## Which of the crystals that contain silicon has the wanted band gap

Which of 13 crystals that contain silicon has a band gap of 2.56 eV, within 0.10 eV? The band gap is calculated for one candidate at a time with PBEsol in ABINIT 10.8.3. Previous calculations supply the following values of formation energy:

| candidate | structure | formation energy (eV/atom) |
|---|---|---|
| TiPt3Si3Ge | Pm | −0.624 |
| TiSiPb2O6 | Fm-3m | −2.207 |
| ZrHfSiN | R3m | −1.188 |
| SiC | zinc blende | −0.278 |
| Si2GeSn | P3m1 | 0.125 |
| LiSiBO4 | I-4 | −2.658 |
| ZrSiGeSnO8 | Pm | −2.311 |
| Pt2MoSi3 | Pmc2_1 | −0.705 |
| FeSi | NiAs type | −0.452 |
| SiGe2Pb3 | P3m1 | 0.348 |
| HfSi2SnO8 | Immm | −2.562 |
| MgSiN2 | P3m1 | −0.958 |
| ScInSi2O7 | C2/c | −2.780 |

Among crystals that contain silicon, a higher formation energy has mostly gone with a smaller band gap in earlier results, and the search uses this. Starting with ZrHfSiN, we obtain a band gap of 0.00 eV. Too low. The next candidate should have a lower formation energy, so we take LiSiBO4 (−2.658 eV/atom). Its result is 6.55 eV. This is too high, so a crystal with a higher formation energy is next: TiSiPb2O6, with −2.207 eV/atom. It gives 1.75 eV. The last two results, joined by a straight line, reach the target at a formation energy of about −2.283 eV/atom. Next comes ZrSiGeSnO8, the closest left at −2.311 eV/atom, which gives 1.81 eV. This is too low, so a crystal with a lower formation energy is next: HfSi2SnO8, with −2.562 eV/atom. It gives 2.52 eV. With a value this close to the target of 2.56 eV, this crystal is the answer, found after five runs.